Calculations with r2SCAN in the unnamed plane-wave code are used to find the thickness of a film with (11-20) faces that brings the surface energy of AlGaAsN (P3m1) to 0.042 J/m², within 0.030 J/m². Calculations are available only at the following settings: 5.3, 7, 8.8 and 10.6 Å.

At 5.3 Å, the first run yields 0.423 J/m².

Because the first setting lay at the limit of the range and the value came out too high, only one side is left to search. The run at 8.8 Å gives −0.040 J/m².

Since the results at 5.3 Å and 8.8 Å bracket the target, a run at 7 Å comes next and gives 0.052 J/m².

The target of 0.042 J/m² is thus met within the tolerance, and the search stops here.